Among 12 films with (001) faces, which one has a surface energy of 0.6 J/m², to within 0.1 J/m²? Each candidate is calculated in turn with rigid-ion Morse, using LAMMPS. Earlier calculations have already provided the mean nearest-neighbour distance for all the candidates, which are listed here.

| candidate | crystal structure | film | mean nearest-neighbour distance (Å) |
|---|---|---|---|
| Al4SiO8(001) | C2/m | 7.4 Å | 1.7387 |
| Ba2TiO4(001) | I4/mmm | 20.2 Å | 2.2060 |
| TiO2(001) | Pbcn | 7.3 Å | 1.8776 |
| SrZnO2(001) | Pnma | 16.9 Å | 2.0934 |
| BaO(001) | rock salt | 8.2 Å | 2.7506 |
| Ti2GeSnO8(001) | Immm | 9.8 Å | 1.8806 |
| Al2O3(001) | C2/m | 5.5 Å | 1.6999 |
| SiGeO4(001) | P-42_1m | 5.6 Å | 1.6530 |
| LiAlO2(001) | P4_12_12 | 4.7 Å | 1.7202 |
| SnO2(001) | Fd-3m | 9.0 Å | 2.0249 |
| Mg2ZnO3(001) | I4/mmm | 19.0 Å | 2.0986 |
| MgO(001) | rock salt | 8.5 Å | 2.1149 |

Previous work on films with (001) faces shows that a larger mean nearest-neighbour distance mostly comes with a lower surface energy, which gives us a sensible order in which to try the candidates.

We start with Mg2ZnO3(001). Its surface energy is calculated to be 1.1 J/m². Since the value is too high, we try Ba2TiO4(001), whose mean nearest-neighbour distance is larger at 2.2060 Å. The result is 0.6 J/m². As this falls within the tolerance, the search ends with this crystal, after two runs in total.